### Finding a crystal with a specified mean nearest-neighbour distance among crystals that contain indium

For 11 crystals that contain indium, the aim is to find one with a mean nearest-neighbour distance of 2.573 Å (tolerance 0.030 Å). The mean nearest-neighbour distance was obtained one candidate at a time, using LDA in GPAW. The mean atomic mass is already known for every candidate and is listed below.

| candidate | mean atomic mass (u) |
|---|---|
| GaInP2 (R3m) | 61.62 |
| Mn6GaInC2 (Fm-3m) | 53.82 |
| YInAg3Au (R3m) | 120.72 |
| AlIn5PN5 (P3m1) | 58.51 |
| TiInFeCo (F-43m) | 69.37 |
| InNi2 (P6_3/mmc) | 77.40 |
| Al2GaInN4 (P-42m) | 36.82 |
| In2CuAgTe4 (I-4) | 113.93 |
| In3As2P (P3m1) | 87.55 |
| Al2InAs2P (I-4m2) | 58.27 |
| AlInCu2O4 (C2/m) | 41.61 |

Earlier results for crystals that contain indium indicate that those with a higher mean atomic mass mostly have a larger mean nearest-neighbour distance, and the choice was guided by this. A first calculation for Al2InAs2P yields 2.437 Å. The value is too low. A candidate with a higher mean atomic mass, TiInFeCo at 69.37 u, was calculated next and yields 2.558 Å. This crystal meets the tolerance and is the one that was looked for.